For Ca2Ti2MnO8 (C2/m), the biaxial strain in the (001) plane is varied until the calculated density equals 3.806 g/cm³ within 0.006 g/cm³. All runs use PBEsol in the unnamed code. Calculations are available only at the settings -1, 0, +1 and +2 %.

The initial run is made at 0 % and gives 3.883 g/cm³.

The value so far is too high. Since stretching a crystal usually lowers its density, the next run used +1 %, which gave 3.845 g/cm³.

A straight line fitted to the previous two runs crosses the target at about +2.0 %. The next calculation uses the closest available setting, +2 %, and yields 3.807 g/cm³.

The result falls within the tolerance, which ends the search after three runs.